### Finding the share of Cl replaced by Br that gives CuCl (wurtzite) a chosen density

The question is at which share of Cl replaced by Br the density of CuCl (wurtzite) reaches 4.958 g/cm³, within 0.050 g/cm³. Calculations with PBE in VASP answer it. The calculations cover only the settings 0, 16.7, 50, 83.3 and 100 %.

The first run, at 100 %, gives 5.074 g/cm³. Too high a result at the end of the range leaves only one direction open. The first run gave such a result. The next run therefore uses 83.3 %. It yields 4.942 g/cm³. This lies close enough to the target of 4.958 g/cm³. The search stops after two runs. By interpolation between the runs, 4.958 g/cm³ itself would lie at about 85.3 %.